A target volume per atom and where to find it among crystals of space group Fm-3m

The goal is a volume per atom of 15.14 Å³, within 0.50 Å³, found among 12 crystals of space group Fm-3m. The volume per atom of each candidate is calculated in turn with PBE in VASP.

The mean atomic mass of every candidate is already known and listed below.

| candidate | mean atomic mass (u) |
|---|---|
| IrGeF6 | 47.4 |
| AuI3 | 144.4 |
| Re3F | 144.4 |
| RuMo3 | 97.2 |
| ZrAs3 | 79.0 |
| BaZn2H6 | 30.5 |
| Al7Ir | 47.6 |
| NaBe6Hg | 34.7 |
| ZnSb3 | 107.7 |
| W3Mo | 161.9 |
| Sc3Ge | 51.9 |
| VGe3 | 67.2 |

Among crystals of space group Fm-3m, a higher mean atomic mass has mostly gone with a larger volume per atom in earlier results. That guides the choice here.

Candidate one is BaZn2H6, which gives 12.92 Å³. Since the result is too low, we turn to Al7Ir, which has a higher mean atomic mass (47.6 u). It gives 15.34 Å³. That fits the target of 15.14 Å³. The crystal is found after two runs.